# Finding the pressure that gives Ti3Sn (P6_3/mmc) a chosen lattice parameter a

At what pressure does the lattice parameter a of Ti3Sn (P6_3/mmc) come to 5.7905 Å, within 0.0080 Å? I answered this with PBEsol calculations in GPAW. Only a fixed set of settings was available for the calculations, namely 0, 3, 6, 9 and 12 GPa, so the answer has to be one of these.

The first run, at 0 GPa, gives 5.8341 Å. It is known that pressure usually shortens the lattice parameters. As the result up to this point was too high, this pointed towards 6 GPa, which gave 5.7493 Å. A linear estimate from the last two runs puts the target at roughly 3.1 GPa, so the next run was at 3 GPa, the closest setting available. It gives 5.7898 Å. As this falls within the tolerance, no further runs were needed.

The following table brings together all of the runs, listed in the order they were completed.

| pressure (GPa) | a (Å) |
|---|---|
| 0 | 5.8341 |
| 6 | 5.7493 |
| 3 | 5.7898 |